Among 13 crystals that contain zinc, the search is for one with a Grüneisen parameter of 0.51 within 0.05, using PET-OMAD-S calculations in UPET, one candidate at a time. Listed below is the Debye temperature of every candidate, as obtained in earlier calculations.

```
candidate           elastic Debye temperature (K)
Mg3ZnTe4 (P-43m)                            185.3
MgZnTe2 (P-4m2)                             197.7
Zn4Se3S (P-4m2)                             288.0
ZnCdTeSe (Pmm2)                             197.3
ZnBe3Se4 (P-43m)                            384.7
MgZnGe2O6 (R3)                              582.0
Y2ZnCu (Heusler)                            275.1
NbZn3 (Cu3Au type)                          397.9
ZnS (wurtzite)                              358.1
TiZn3 (Cu3Au type)                          359.4
ZnCd3S4 (P-43m)                             247.9
Zn3CdO4 (Cm)                                320.2
Zn2HgSe2S (I-4m2)                           227.6
```

Among crystals that contain zinc, a higher Debye temperature has mostly gone with a larger Grüneisen parameter in earlier results. The choice of candidates follows this trend.

1. Starting with ZnS, the calculation gives 0.98.
2. Too high. Next comes ZnCd3S4, whose Debye temperature is lower, at 247.9 K, and its result is 0.56.

Thus the crystal being looked for is found after two runs.